Our goal is to find, among 13 crystals of space group R3m, a crystal with a minimum direct gap of 2.1 eV, to within 0.2 eV. The minimum direct gap is calculated with G0W0@PBE in VASP, one candidate at a time. Before any of this, the structures had already been relaxed with PBE+D3(BJ).

To guide the choice we have the mean atomic mass for all candidates, as listed here.

| candidate | mean atomic mass (u) |
|---|---|
| BiSbTe3 | 143 |
| SbAsTe2S | 97 |
| Al2TeSe | 65 |
| BiAsTeSe2 | 114 |
| ZnSiN2 | 30 |
| ScBiTeSe2 | 108 |
| SiPbP2 | 74 |
| LaYGeI2 | 111 |
| ScAlO3 | 24 |
| LiYNCl | 36 |
| BiSb3Te3Se3 | 119 |
| MgSiN2 | 20 |
| Sb2TeSeS | 96 |

To choose the next candidate, we lean on earlier results for crystals of space group R3m, which show that those with a higher mean atomic mass mostly have a smaller minimum direct gap.

1. The first candidate is Sb2TeSeS, which gives 0.6 eV.
2. This is below the target. The next crystal is Al2TeSe, whose mean atomic mass of 65 u is lower. It gives 2.2 eV.

This result is close enough to 2.1 eV, which makes it the crystal we were after.